Out of 12 crystals that contain rubidium, we want the one with a minimum direct gap of 3.153 eV, within 0.200 eV. Calculations use r2SCAN in GPAW and treat one candidate at a time. Previous calculations have already given the volume per atom of all candidates, summarised below.

```
candidate          volume per atom (Å³)
RbPbI2Br (Pmmm)                   45.04
CsRbSnI5Cl (Imm2)                 43.57
Rb2SnCl6 (Fm-3m)                  28.99
RbF (rock salt)                   22.42
RbZn4As3 (P4/mmm)                 22.33
Rb2HfI6 (Fm-3m)                   44.12
RbNaS (P4/nmm)                    27.76
Rb2CO3 (P6_3/mcm)                 17.19
Rb3Bi (Fm-3m)                     45.49
Rb4TiSe4 (P-43m)                  36.41
RbClO3 (R3m)                      17.25
RbK2ScCl6 (Fm-3m)                 33.47
```

Among crystals that contain rubidium, a larger volume per atom has so far mostly gone with a smaller minimum direct gap. This guides the choice of the next candidate.

For RbClO3, the first crystal we calculate, the minimum direct gap is 5.583 eV. The value exceeds the target. Next is Rb2SnCl6, with a larger volume per atom, namely 28.99 Å³. The calculation gives 3.054 eV. The search ends here, since this is the crystal we wanted.